This section describes a search among 15 crystals that contain palladium for a Debye temperature of 149 K (tolerance 8 K). Candidates were calculated sequentially with SevenNet-l3i5 in SevenNet. For reference, the values of mean nearest-neighbour distance obtained in earlier calculations are summarised below for all candidates.

```
candidate    structure  mean nearest-neighbour distance (Å)
Ni3Pd3Sn2         Pmm2                                 2.70
Ag2Pd7           P-31m                                 2.79
Ni2Pd        CdI2 type                                 2.52
ZnNiAgPd            Cm                                 2.68
AuPd2Sn           Ama2                                 2.81
Ni3Pd             Pmmn                                 2.50
Zr3Al3PdIr2      P-62m                                 2.70
In2NiPdSn4       P-3m1                                 2.72
Al7Pd3           Im-3m                                 2.59
Pd2Pt2SiGe        Pmmm                                 2.49
La9Pd4Pt2           P1                                 3.00
Zr4PdPt3Si4         Pm                                 2.59
Pd3Bi2Te2         R-3m                                 2.79
TiPd7            Fm-3m                                 2.79
Fe3Pd2          P4/mmm                                 2.60
```

Among crystals that contain palladium, a larger mean nearest-neighbour distance has in earlier results mostly gone with a lower Debye temperature. The selection of candidates was guided accordingly. The first candidate is Pd2Pt2SiGe, for which the Debye temperature comes out at 205 K. Since the result is too high, a candidate with a larger mean nearest-neighbour distance was selected, namely Al7Pd3 (2.59 Å), which gives 290 K. That Al7Pd3 lies further from the target than expected shows that the mean nearest-neighbour distance is not all that matters. Since the result is too high, a candidate with a larger mean nearest-neighbour distance was selected, namely AuPd2Sn (2.81 Å), which gives 149 K. Its value matches the target of 149 K within the tolerance, so this is the crystal being looked for.